### The minimum direct gap of crystals of four elements and the search for a target value

We searched 16 crystals of four elements for one with a minimum direct gap of 1.387 eV, within 0.100 eV. Each candidate was calculated in turn with r2SCAN+rVV10 in VASP. The crystal structures had been relaxed beforehand with r2SCAN.

The known mean atomic mass of every candidate is listed below.

| candidate | mean atomic mass (u) |
|---|---|
| SrHfAl2O6 (I-42m) | 41.61 |
| SrCaTi2O6 (Fm-3m) | 31.94 |
| YSc2InN4 (Cm) | 43.71 |
| CaNbVO6 (Cm) | 31.10 |
| Rb4ZnHgCl8 (Pm) | 63.67 |
| Ga4SbAs2P (P-42m) | 72.68 |
| LuYSi2O7 (C2/m) | 39.28 |
| ZrHf2TiO8 (Cmmm) | 52.01 |
| Sc2Al2InN5 (Immm) | 32.87 |
| ZnIn4CdSe8 (C2) | 90.63 |
| Al2GaIn2P5 (R3m) | 50.82 |
| LaCuTeO (P4/nmm) | 86.51 |
| ScAl2GaO6 (P-3m1) | 26.46 |
| Zr2HfGeO8 (Amm2) | 46.80 |
| KScHf2O6 (Amm2) | 53.70 |
| GaCuHg2S4 (I-4) | 82.84 |

For crystals of four elements, earlier results show that the minimum direct gap is mostly smaller where the mean atomic mass is higher. The search made use of this.

1. YSc2InN4 was calculated first. It gives 1.775 eV.
2. To lower the result, we chose Al2GaIn2P5, whose mean atomic mass is higher (50.82 u). This gives 1.519 eV.
3. A straight line through the last two results points to a mean atomic mass near 54.49 u. The nearest candidate left is KScHf2O6 (53.70 u), and it gives 4.134 eV.
4. For KScHf2O6, the value went the wrong way. The mean atomic mass alone does not decide the result. To lower the result, we chose LaCuTeO, whose mean atomic mass is higher (86.51 u). This gives 1.496 eV.
5. A linear estimate places the target near a mean atomic mass of 87.87 u. The closest remaining candidate is ZnIn4CdSe8, with 90.63 u, which gives 1.392 eV.

This crystal meets the target of 1.387 eV, and the search ends.